Which of 11 crystals that contain platinum has a density of 10.8 g/cm³, within 0.3 g/cm³? We calculate the density for one candidate at a time with EAM in LAMMPS. For all candidates, the mean atomic mass is available beforehand, as listed below.

| candidate | mean atomic mass (u) |
|---|---|
| CoNi2Pt (C2/m) | 92.85 |
| AgAuPt2 (C2/m) | 173.75 |
| Co2Ni4PdPt (P2/m) | 81.77 |
| Au2Pt (Cmcm) | 196.34 |
| Fe2NiPt (I4/mmm) | 91.37 |
| Co2Ni8PdPt (Pm) | 74.08 |
| Fe2CoNi3Pt2 (Pmm2) | 92.11 |
| CoNi2PdPt (Pm) | 95.56 |
| Ni5Pd2Pt (Cmmm) | 87.67 |
| Cu3Pt (P-6m2) | 96.43 |
| Co3Ni2Pt3 (Pmm2) | 109.93 |

Earlier results for crystals that contain platinum show that those with a higher mean atomic mass mostly have a higher density. This guides the choice of the next candidate.

For the first candidate, AgAuPt2, the calculation yields a density of 18.5 g/cm³. To bring the result down toward the target, we choose a lower mean atomic mass: Co2Ni8PdPt with 74.08 u, giving 10.7 g/cm³. This meets the target of 10.8 g/cm³, and the search stops after two runs.